**Finding the biaxial strain in the (001) plane that gives Ta2O5 (Pmmn) a wanted band gap**

The question here concerns Ta2O5 (Pmmn): what biaxial strain in the (001) plane brings its band gap to 1.947 eV, give or take 0.005 eV? Calculations with PBE, carried out in GPAW, provide the answer. The structures used here were not relaxed with the same method but had been relaxed beforehand with PBEsol. The settings available for the runs are limited to 0, +0.75, +1.5 and +2.25 %.

The first run, at 0 %, gives 2.096 eV. With the first setting at the end of the range giving a value that is too high, there is only one direction left in which to look. The search therefore continues with +1.5 %, which yields 1.961 eV. The last step went the right way but not far enough, so the next run is at +2.25 %, further on. It gives 1.948 eV. The result is close enough to the target value of 1.947 eV to fall within the tolerance, and the search is complete after three runs.

The following table brings together all of these runs and keeps them in the order in which they were made.

```
strain (%)	band gap (eV)
0	2.096
1.5	1.961
2.25	1.948
```